# Searching crystals that contain gallium for a target band gap

I searched 9 crystals that contain gallium for a band gap of 3.209 eV, allowing 0.050 eV either way, calculating one candidate at a time with rev-vdW-DF2 in VASP 6.6.1. All structures come from an earlier relaxation with PBE, and I used them as they were.

The mean atomic mass of each candidate was already known. I list it below.

```
candidate   structure  mean atomic mass (u)
GaIn3O6            R3                    51
GaMo6Bi          Pm-3                   107
Al5GaAs6           Cm                    55
ScGaInSb3        I4mm                    99
Zn6GaBi          R-3m                    84
GaHO2            Pnma                    26
ScGa3In2N6         Cm                    47
Al4Ga4P7N          Cm                    39
GaMo6As          Pm-3                    90
```

In my earlier results for crystals that contain gallium, those with a higher mean atomic mass mostly have a smaller band gap. I used this to guide the choice, but only within crystals that contain gallium.

1. I calculated GaMo6As first. The result was 0.000 eV.
2. That is too low, so I moved to a crystal with a lower mean atomic mass: GaHO2, at 26 u. It gave 3.233 eV.

That matches the target of 3.209 eV within the tolerance, which makes this crystal the one sought. The search took two runs.